Exercise: at which biaxial strain in the (001) plane does the density of NbCu3Se2S2 (Cmm2) reach 4.696 g/cm³, within 0.007 g/cm³? We answer this with MACE-MPA-0 calculations in MACE 0.3.16. Consider only -1, -0.5, 0, +0.5 and +1 %, since runs at any other setting are not possible here.

At 0 %, the calculation yields 4.676 g/cm³. With the value too low, the next setting is chosen on the side indicated by the fact that stretching a crystal usually lowers its density. This is -1 %, and the result is 4.749 g/cm³.

The line through the two most recent results meets the target at roughly -0.27 %. Rounded to an available setting, this is -0.5 %, giving 4.712 g/cm³. The settings -0.5 % and 0 % are neighbours, and the target 4.696 g/cm³ lies between their results, but neither result is within the tolerance. The closer of the two is -0.5 %, with 4.712 g/cm³. Linear interpolation between the two results reaches the target at about -0.28 %.